Calculations with PBEsol, run in the unnamed code, were set up to find the thickness of a film with (11-20) faces at which the band gap of InAgO2 (R-3m) reached 0.450 eV, give or take 0.008 eV. Only a fixed set of settings was available for the simulations: 4.9, 6.6, 8.2 and 9.8 Å.

At 4.9 Å, the starting point, the result was 0.665 eV. An extreme setting opened the search and produced a value above the target. The next step therefore went the only way left, to 6.6 Å, where the result was 0.553 eV.

The change was in the right direction but too small, so 9.8 Å was tried next and gave 0.449 eV. That settled it. The result lay within the tolerance, and three runs had been enough.